Tuning the mean nearest-neighbour distance of SiC7 (P-43m) by biaxial strain in the (001) plane

At which biaxial strain in the (001) plane does the mean nearest-neighbour distance of SiC7 (P-43m) come to 1.6469 Å, within 0.0008 Å? I settle this with PET-OMat-S calculations in UPET. My calculations are restricted to the settings 0, +0.8, +1.6 and +2.4 %, so I cannot evaluate any value in between.

I start at 0 %. The result is 1.6362 Å. So far the value is too low. It is known that stretching a crystal usually moves its atoms apart. I therefore choose +1.6 % as the next setting and obtain 1.6469 Å. This is within the tolerance, so I stop here.